Using r2SCAN in VASP, we calculate the net spin moment per atom of 16 crystals of space group P-4m2 one by one until one comes within 0.05 μB of 0.48 μB. All geometries were relaxed with PBEsol beforehand. Here is the density of states near the Fermi level of each candidate, taken from earlier calculations.

\begin{tabular}{lr}
\hline
candidate & DOS within 0.2 eV of the Fermi level (states/eV per atom) \\
\hline
Li2VSe2 & 0.3 \\
Fe3Co3Pb2C2 & 0.6 \\
AlRuN2 & 0.6 \\
KVCuN2 & 0.3 \\
Co3Ni3PtW & 0.8 \\
CrFeN2 & 0.5 \\
RbCrCuN2 & 0.3 \\
RbVCuN2 & 0.3 \\
Fe3Pd3Pt2 & 0.7 \\
CoNi3PdPt3 & 0.9 \\
NaVCuN2 & 0.2 \\
Fe2Co3Ni3 & 0.6 \\
La3Mn3Al2C2 & 0.6 \\
Ca2ZrMnBi4 & 0.4 \\
Co2Ni3Ru3 & 1.0 \\
FeCoNi3Pt3 & 0.7 \\
\hline
\end{tabular}

To choose among the candidates, we lean on earlier results for crystals of space group P-4m2. In those, a higher density of states near the Fermi level mostly came with a larger net spin moment per atom.

The first candidate is RbVCuN2, and its net spin moment per atom comes out as 0.20 μB. The result is below the target, so we move to a higher density of states near the Fermi level and try CrFeN2, at 0.5 states/eV per atom. It gives 0.51 μB. This is close enough to the target of 0.48 μB, so the search ends with this crystal after two runs.